Search over share of In replaced by Al for a chosen volume per atom of In4BP5 (Cm)

I looked for the share of In replaced by Al that gives In4BP5 (Cm) a volume per atom of 19.81 Å³, allowing 0.20 Å³ either way. The calculations use PBE in VASP 6.6.1. The available runs cover 0, 25, 50, 75 and 100 % and nothing in between.

My first calculation is at 25 %. It gives 21.75 Å³. That is too high, and one run does not tell me which way to go, so I try 50 % next. It gives 20.67 Å³. A straight line through the last two runs reaches the target at about 70 %. The nearest setting available is 75 %, which gives 19.73 Å³. That is within the tolerance, so I ended the search here after three runs.